The task: find the share of Pd replaced by Cu at which Pd (fcc) has a bulk modulus of 179.4 GPa, give or take 3.0 GPa. Calculations with PET-OMAD-S, run in UPET 0.3.1, will answer it. Before you choose, check which settings are available. The calculations exist only for 0, 25, 50, 75 and 100 %.

The first calculation, at 100 %, gives 152.1 GPa.

With the first run at the end of the range and its value too low, the settings on one side are all that is left. The run with 75 % gives 164.9 GPa.

Using a straight line through the two latest results, the estimate is about 47 %. The closest setting we can use is 50 %, and it yields 167.9 GPa.

We are moving the right way but have not arrived. A run further on, at 0 %, gives 205.9 GPa.

From the last two runs, a linear estimate puts the target at roughly 35 %. We take 25 %, the nearest available setting, and obtain 179.9 GPa.

This result is close enough to the target of 179.4 GPa, and the search stops here after five runs.